Among 11 crystals of space group P-1, the search looks for one whose density comes to 6.048 g/cm³, give or take 0.100 g/cm³, calculating candidates one by one with PBEsol in VASP.

The table below lists the mean atomic mass of each candidate, which is already known.

| candidate | mean atomic mass (u) |
|---|---|
| HfTa2WO8 | 71.0 |
| Al2PO5 | 20.6 |
| SiGeSn2Se8 | 80.8 |
| ZrHfTi2O8 | 41.1 |
| Al2SiO5 | 20.3 |
| Zr7N4O8 | 43.3 |
| TaVSe5 | 89.5 |
| Li4Sc2BiSbS8 | 44.1 |
| VCrB2 | 31.1 |
| LiGaMo2O8 | 33.0 |
| Rh2SbSe8 | 87.2 |

Earlier results for crystals of space group P-1 offer a useful guide: among them, a higher mean atomic mass mostly goes with a higher density. That pattern shapes the choice of which candidate to try. The first candidate is HfTa2WO8, and its density comes out at 10.037 g/cm³. Since the value is above the target, the search moves to a crystal with a lower mean atomic mass, namely Al2SiO5 (20.3 u), which gives 3.636 g/cm³. A linear estimate places the target at a mean atomic mass of around 39.4 u, so the next candidate is ZrHfTi2O8, whose mean atomic mass is 41.1 u. It gives 5.984 g/cm³. That falls inside the tolerance, so this is the crystal the search set out to find.